# Locating a wanted density among crystals of space group P-4m2

This section searches 10 crystals of space group P-4m2 for one whose density is 5.6 g/cm³, within 0.2 g/cm³. Each candidate is calculated in turn with PBE in VASP. For every candidate, the mean atomic mass is known in advance. The values are as follows.

```
candidate    mean atomic mass (u)
Al2Ga4Bi3P3                  87.7
Ba3Hf3Al2N2                 102.9
Li2FeCoAs2                   46.4
Hf2SiGeS2                    87.0
HgPbTe2                     165.7
Hf2NiPtGe2                  126.0
Ca2PbP2                      69.9
GaAlSb2                      85.1
Cs2Li2BrCl3                  58.2
ScTaN2F2                     48.7
```

In earlier results for crystals of space group P-4m2, a higher density is mostly found together with a higher mean atomic mass. This helps in picking the next candidate. The first result is that of GaAlSb2: 4.7 g/cm³. This is below the target, and Ba3Hf3Al2N2 is chosen next for its higher mean atomic mass of 102.9 u. It yields 7.2 g/cm³. According to a straight line through the last two results, a mean atomic mass of about 91.5 u should meet the target. The closest of the remaining crystals is Al2Ga4Bi3P3, with 87.7 u, which gives 5.5 g/cm³. The search ends here, as this crystal is the one that was looked for.